Which of the crystals that contain germanium has the longitudinal speed of sound we want

Which of these 12 crystals that contain germanium has a longitudinal speed of sound of 6.025 km/s, within 0.100 km/s? We'll check them one by one, using PET-MAD-S 1.6 in UPET 0.3.1. Each candidate has a known volume per atom from earlier calculations. They are listed below.

<table>
<tr><th>candidate</th><th>structure</th><th>volume per atom (Å³)</th></tr>
<tr><td>Y5Si3Ge</td><td>P6_3/mcm</td><td>23.75</td></tr>
<tr><td>SiGe5N8</td><td>R-3m</td><td>9.57</td></tr>
<tr><td>Si21Ge2Sn</td><td>Cmm2</td><td>22.08</td></tr>
<tr><td>W3MoSi7Ge</td><td>Pmm2</td><td>13.53</td></tr>
<tr><td>WSiGe</td><td>Cmmm</td><td>14.20</td></tr>
<tr><td>Ge3Sn5Pb2</td><td>Cm</td><td>32.76</td></tr>
<tr><td>LuPdGe</td><td>P6_3mc</td><td>18.57</td></tr>
<tr><td>ZrHfGeN</td><td>R3m</td><td>15.57</td></tr>
<tr><td>WSiGe</td><td>Cmcm</td><td>14.20</td></tr>
<tr><td>Si3Ge7</td><td>Cm</td><td>21.99</td></tr>
<tr><td>Zn4SiGeSn2N8</td><td>P1</td><td>12.08</td></tr>
<tr><td>Na2CdGe</td><td>F-43m</td><td>21.22</td></tr>
</table>

Earlier results for crystals that contain germanium show a pattern. Those with a larger volume per atom mostly have a lower longitudinal speed of sound. We use that to pick the next candidate. Start with Y5Si3Ge. It comes out at 5.050 km/s. Too low. So next we want a smaller volume per atom. That's LuPdGe, at 18.57 Å³. It gives 3.963 km/s. That's the wrong way for LuPdGe, even though the rule of thumb said otherwise. So the volume per atom isn't everything. The search goes on. As the value falls short of the target, the next candidate is chosen with a smaller volume per atom. This is SiGe5N8 (9.57 Å³), which yields 8.828 km/s. That's above the target. We go for a larger volume per atom: ZrHfGeN, with 15.57 Å³. Result: 5.441 km/s. Below target. Next is W3MoSi7Ge, whose volume per atom is smaller, at 13.53 Å³. We get 6.713 km/s. The value is too high, so we move to a larger volume per atom. We take WSiGe (Cmmm) (14.20 Å³) and get 5.963 km/s. This crystal fits. The search ends here.